Runs with PET-OMat-S in UPET 0.3.1 determine the biaxial strain in the (0001) plane at which Ni4Si3Ge (R3) has a mean nearest-neighbour distance of 2.370 Å, within 0.001 Å. Runs are possible at -3, -2, -1 and 0 % only.

At 0 %, the first calculation gives 2.378 Å. The value so far is too high. Since stretching a crystal usually moves its atoms apart, the search moves to −1 %, which gives 2.370 Å. This meets the target of 2.370 Å within the tolerance, so no further run follows.